### Progress report: searching crystals of space group I4_1/amd that contain oxygen for a chosen band gap

Which of the 8 crystals of space group I4_1/amd that contain oxygen reaches a band gap of 3.96 eV, within 0.20 eV? We answer this by calculating candidates one at a time with PBEsol in FLEUR MaX-R8.1. We did not relax the structures with the same method. They had been relaxed with r2SCAN before these calculations.

The mean atomic mass is already known for each candidate and is listed in the table below.

| candidate | mean atomic mass (u) |
|---|---|
| ZnCdO2 | 52.45 |
| HfSiO4 | 45.10 |
| TiO2 | 26.62 |
| SnO2 | 50.24 |
| LiInO2 | 38.44 |
| LiAlO2 | 16.48 |
| ZnCuO2 | 40.23 |
| LiGaO2 | 27.17 |

For crystals of space group I4_1/amd that contain oxygen, previous results suggest that the mean atomic mass and the band gap tend to move in opposite directions: a higher mean atomic mass mostly means a smaller band gap. The search makes use of this.

1. For the first candidate, ZnCuO2, the result is 0.00 eV.
2. The result is below the target, which points to a crystal with a lower mean atomic mass. Next is LiAlO2 (16.48 u), giving 6.13 eV.
3. A linear estimate from the two most recent results gives a mean atomic mass of about 24.89 u. The nearest remaining crystal is TiO2, with 26.62 u, and it gives 2.09 eV.

After three runs, we stop here without a suitable crystal. To meet the target of 3.96 eV, the mean atomic mass should lie between 16.48 u and 26.62 u, as both our results and the search rule indicate. No remaining candidate has mean atomic mass in that interval. The closest we came was TiO2, with 2.09 eV.